Finding the right biaxial strain in the (100) plane for a chosen band gap in MgCd3Sn2O8 (Pm)

At which biaxial strain in the (100) plane does the band gap of MgCd3Sn2O8 (Pm) reach 0.89 eV, within 0.01 eV? Calculations with PBEsol in VASP can answer this. Runs were possible at a fixed set of settings only. These were -2, -1, 0, +1 and +2 %.

We start at 0 %. The result is 0.93 eV. The result is above the target. We need a second point to learn the direction. At +1 %, we get 0.89 eV. The target is reached, and the search ends after two runs.